I search 10 films that contain phosphorus for an electron affinity of 5.196 eV ± 0.040 eV, calculating one candidate after another with PBEsol in Quantum ESPRESSO. The table below lists the band gap of every candidate, taken from earlier calculations.

```
candidate        crystal structure   film  band gap (eV)
Al3As2P(100)                 I-4m2  6.0 Å          0.237
Ga3As2P(10-10)              P6_3mc  6.8 Å          1.054
Ga5SbAs2P2(010)                 Cm  4.0 Å          1.531
AlGaAsP(010)                Pmc2_1  6.8 Å          1.141
GaIn4P5(100)                  Imm2  8.2 Å          1.227
In5SbP4(11-20)                 R3m  6.4 Å          0.468
In2PN(100)                  Pmn2_1  5.7 Å          0.670
Al4AsP3(11-20)                 R3m  7.8 Å          1.201
Li3AgPCl(11-20)                R3m  7.1 Å          1.780
Al3Ga2P5(010)                   Cm  3.9 Å          2.008
```

Guide for the choice: in earlier results for films that contain phosphorus, crystals with a larger band gap have mostly had a smaller electron affinity.

Starting with In5SbP4(11-20), I obtain 4.619 eV. Since the value falls short, I move to a smaller band gap and choose Al3As2P(100) (0.237 eV). The result is 5.189 eV. It matches the target of 5.196 eV, and I stop after two runs.